This report follows a search among 9 films with (10-11) faces. The target is a surface energy of 1.5 J/m² within 0.1 J/m², and we calculate each candidate with PET-OMat-S in UPET.

The table shows the mean nearest-neighbour distance of every candidate, taken from earlier calculations.

| candidate | crystal structure | film | mean nearest-neighbour distance (Å) |
|---|---|---|---|
| CoRh(10-11) | R-3m | 6.7 Å | 2.4857 |
| ThAg2(10-11) | P6/mmm | 10.3 Å | 2.9329 |
| Ta6V7(10-11) | R-3m | 4.3 Å | 2.4965 |
| AlCu4(10-11) | R-3m | 9.2 Å | 2.4807 |
| Ru(10-11) | hcp | 4.1 Å | 2.4954 |
| CaSi2(10-11) | R-3m | 12.9 Å | 2.6124 |
| Sn4P3(10-11) | R-3m | 10.4 Å | 2.6613 |
| TiCo6Ge6(10-11) | P6/mmm | 7.6 Å | 2.4051 |
| Cu(10-11) | hcp | 3.9 Å | 2.5011 |

The search relies on earlier results for films with (10-11) faces, in which a larger mean nearest-neighbour distance mostly comes with a lower surface energy.

We start with ThAg2(10-11), which gives 0.9 J/m². To bring the value up, we take Sn4P3(10-11), a crystal with a smaller mean nearest-neighbour distance of 2.6613 Å. The result is 0.5 J/m². The result for Sn4P3(10-11) moves away from the target, against the rule of thumb, so mean nearest-neighbour distance does not decide everything. We continue the search. We are below the target and move to a smaller mean nearest-neighbour distance: AlCu4(10-11), at 2.4807 Å, yields 1.3 J/m². The linear estimate through the last two points is a mean nearest-neighbour distance of 2.4356 Å. The nearest candidate still open is TiCo6Ge6(10-11), with 2.4051 Å. The result is 1.5 J/m². With this result the crystal matches 1.5 J/m², and the search stops after four runs.